Question: at which share of B replaced by Ga does the mean nearest-neighbour distance of BP (zinc blende) come to 2.35 Å, within 0.02 Å? I answer it with PBEsol calculations in VASP 6.6.1. I have no settings other than 0, 25, 50, 75 and 100 % to work with.

At 75 % the result is 2.15 Å.

The value is too low, and one run gives no direction. Second run at 50 %: 2.10 Å.

The step went the wrong way. At 100 %, on the other side, I get 2.35 Å.

This is close enough to 2.35 Å. The search ends after three runs.

Below are all runs, in the order in which I ran them.

```
share replaced (%),mean nearest-neighbour distance (Å)
75,2.15
50,2.10
100,2.35
```